Goal: find the biaxial strain in the (001) plane at which MnFeNi2 (P4/mmm) has a mean nearest-neighbour distance of 2.4492 Å (±0.0040 Å). All runs used PBEsol in Quantum ESPRESSO 7.5. Runs are only available at -3, -2, -1 and 0 %.

Starting at 0 %: 2.4759 Å. Since stretching a crystal usually moves its atoms apart and the value so far is too high, -2 % is the next setting to try. It gives 2.4266 Å. A linear estimate from the last two runs points to about -1.1 %, so I ran the nearest setting, -1 %: 2.4514 Å. This is within the tolerance, and the search is done.

The runs described above, in order:

```
strain (%)  mean nearest-neighbour distance (Å)
0                                        2.4759
-2                                       2.4266
-1                                       2.4514
```